Selecting from films with (11-20) faces that contain nitrogen by electron affinity

Which of 13 films with (11-20) faces that contain nitrogen reaches an electron affinity of 3.88 eV, within 0.08 eV? We answer this with PBE in CP2K, calculating one candidate at a time. All structures use geometries that PBEsol relaxed beforehand.

Earlier calculations supply these values of the band gap for the candidates:

```
candidate	crystal structure	film	band gap (eV)
In3As2N(11-20)	P3m1	6.0 Å	0.4
Y2ScInN4(11-20)	R-3m	8.4 Å	0.6
ScAl2InN4(11-20)	P3m1	6.6 Å	1.6
ZnSiN2(11-20)	R3m	7.6 Å	1.3
Sc5Al3In2N10(11-20)	–	8 Å, In at the surface	0.3
ScAlGaN3(11-20)	P3m1	8.1 Å	1.8
AlBN2(11-20)	P3m1	12.8 Å	1.9
AlIn3N4(11-20)	P3m1	6.9 Å	0.8
Al2Ga3P4N(11-20)	R3m	7.5 Å	1.5
YNbSN2(11-20)	P-6m2	5.5 Å	1.1
Sc3InN4(11-20)	R-3m	8.0 Å	0.5
BN(11-20)	wurtzite	12.7 Å	4.1
ZnGeN2(11-20)	R3m	8.0 Å	0.4
```

This trend holds for films with (11-20) faces that contain nitrogen in earlier results: as the band gap gets larger, the electron affinity mostly gets smaller. It guides which candidate comes next.

1. We start with Al2Ga3P4N(11-20), whose electron affinity comes out as 4.11 eV.
2. That is too high, so the next candidate has a larger band gap: ScAlGaN3(11-20), at 1.8 eV. It gives 2.69 eV.
3. A linear estimate from the last two results places the target near a band gap of 1.5 eV. The closest remaining candidate is ScAl2InN4(11-20), at 1.6 eV, which yields 3.25 eV.

The results so far and the search rule suggest that the wanted crystal should have a band gap between 1.5 eV and 1.6 eV. No untried candidate falls in this range, so the search stops here. Across three runs, the closest value is 4.11 eV, for Al2Ga3P4N(11-20).